## Setting the density of WMoTeSe3 (P3m1) by variation of pressure

The question addressed was at what pressure the density of WMoTeSe3 (P3m1) would be 8.823 g/cm³, with a tolerance of 0.030 g/cm³. It was answered by a series of PBE+D3(BJ) calculations in GPAW 26.7.0. Only the settings 0, 1.5, 3 and 4.5 GPa were accessible to the calculations.

The initial setting was 3 GPa, for which 9.024 g/cm³ was obtained.
The current value was too high, and because pressure raises the density, the search turned to the side this implied. At 1.5 GPa the result was 8.829 g/cm³.
This value satisfied the tolerance set for the target, and the search finished after two runs in total.